Selecting one of the cadmium-doped crystals by its substitution energy

The search covers 13 cadmium-doped crystals. The goal is a substitution energy of 6.9 eV, within 0.1 eV. Each candidate is calculated in turn with PET-OMat-S in UPET 0.3.1. The table below gives the change in volume per atom of each candidate, taken from earlier calculations.

<table>
<tr><th>candidate</th><th>crystal structure</th><th>defect</th><th>change in volume (%)</th></tr>
<tr><td>EuY2Se4</td><td>I-42d</td><td>Cd-doped, cell of 28 atoms</td><td>0.882</td></tr>
<tr><td>PaNa3F8</td><td>I4/mmm</td><td>Cd-doped, cell of 24 atoms</td><td>1.434</td></tr>
<tr><td>AlIn2As2P</td><td>P3m1</td><td>Cd-doped, cell of 24 atoms</td><td>-0.135</td></tr>
<tr><td>InTl</td><td>R-3m</td><td>Cd-doped, cell of 32 atoms</td><td>-0.436</td></tr>
<tr><td>TiSb2</td><td>I4/mcm</td><td>Cd-doped, cell of 24 atoms</td><td>0.077</td></tr>
<tr><td>Al2GaInP4</td><td>R3m</td><td>Cd-doped, cell of 32 atoms</td><td>1.581</td></tr>
<tr><td>AlGaO3</td><td>R3c</td><td>Cd-doped, cell of 40 atoms</td><td>2.402</td></tr>
<tr><td>Li2S</td><td>antifluorite</td><td>Cd-doped, cell of 48 atoms</td><td>1.806</td></tr>
<tr><td>SrMg2Sb2</td><td>P-3m1</td><td>Cd-doped, cell of 30 atoms</td><td>0.143</td></tr>
<tr><td>Ca2Cu6P5</td><td>I4/mmm</td><td>Cd-doped, cell of 26 atoms</td><td>0.457</td></tr>
<tr><td>NaZnH3</td><td>cubic perovskite</td><td>Cd-doped, cell of 40 atoms</td><td>1.371</td></tr>
<tr><td>ScAlMgO4</td><td>R3m</td><td>Cd-doped, cell of 28 atoms</td><td>4.663</td></tr>
<tr><td>Ga2InAs2P</td><td>P3m1</td><td>Cd-doped, cell of 24 atoms</td><td>1.386</td></tr>
</table>

In cadmium-doped crystals, change in volume per atom and substitution energy mostly rise together, according to earlier results. So a larger change in volume per atom points to a higher substitution energy. This guides the choice. Cd-doped Al2GaInP4 goes first and gives 1.6 eV. This is below the target. A candidate with a larger change in volume per atom is needed, and Cd-doped ScAlMgO4 (4.663 %) is chosen. It gives 6.9 eV. This crystal matches the target. The search ends after two runs.